Candidates from crystals that contain indium with a required Young's modulus

The question here is which of 12 crystals that contain indium has a Young's modulus of 87.9 GPa, within 4.0 GPa. The Young's modulus is calculated one candidate at a time with SevenNet-0 in SevenNet. The following table lists the mean nearest-neighbour distance of each candidate, taken from earlier calculations.

```json
[
  {"candidate": "InAg2Ge", "structure": "P4/mmm", "mean nearest-neighbour distance (Å)": 3.036},
  {"candidate": "AlInO3", "structure": "R3", "mean nearest-neighbour distance (Å)": 1.971},
  {"candidate": "Zn4AlInO7", "structure": "P6_3/mmc", "mean nearest-neighbour distance (Å)": 1.981},
  {"candidate": "Ba2NbInO6", "structure": "Amm2", "mean nearest-neighbour distance (Å)": 2.167},
  {"candidate": "Al3InBP5", "structure": "Cm", "mean nearest-neighbour distance (Å)": 2.249},
  {"candidate": "InPd", "structure": "CsCl type", "mean nearest-neighbour distance (Å)": 2.865},
  {"candidate": "Al3GaIn6P10", "structure": "C2", "mean nearest-neighbour distance (Å)": 2.481},
  {"candidate": "ScInCu2O4", "structure": "P-3m1", "mean nearest-neighbour distance (Å)": 1.928},
  {"candidate": "ScAlGaInS6", "structure": "Cm", "mean nearest-neighbour distance (Å)": 2.387},
  {"candidate": "InCuSeS", "structure": "Cc", "mean nearest-neighbour distance (Å)": 2.400},
  {"candidate": "Mn5In6Co", "structure": "Immm", "mean nearest-neighbour distance (Å)": 2.692},
  {"candidate": "YAlIn2N4", "structure": "P3m1", "mean nearest-neighbour distance (Å)": 2.096}
]
```

Since earlier results for crystals that contain indium show that a larger mean nearest-neighbour distance mostly goes with a lower Young's modulus, the mean nearest-neighbour distance serves as a guide in this search. The search begins with Ba2NbInO6. Its calculated Young's modulus is 132.5 GPa. This is too high, so a crystal with a larger mean nearest-neighbour distance is next: Al3GaIn6P10, whose mean nearest-neighbour distance is 2.481 Å. It gives 76.2 GPa. A straight line through the last two results places the target at a mean nearest-neighbour distance of about 2.416 Å. The closest remaining candidate is InCuSeS (2.400 Å), which gives 45.3 GPa. The result for InCuSeS moved away from the target, against the rule of thumb. The mean nearest-neighbour distance is evidently not all that counts, and the search continues. To bring the value up, we go to a smaller mean nearest-neighbour distance. The candidate Al3InBP5, at 2.249 Å, gives 88.8 GPa. This crystal is the one sought, and the search ends with four runs in total.